This study seeks the biaxial strain in the (001) plane that brings the volume per atom of FeNiB2 (Pmc2_1) to 7.79 Å³, within 0.01 Å³, by means of PBEsol calculations with VASP 6.6.1. Runs could be performed exclusively at 0, +0.75, +1.5 and +2.25 %, and no intermediate settings were considered.

An initial calculation at 0 % yields 7.68 Å³. The current value is too low. As stretching a crystal usually gives it more volume, the appropriate next setting is +1.5 %, for which the calculation returned 7.79 Å³. With this result inside the tolerance, the search is complete after two runs in total.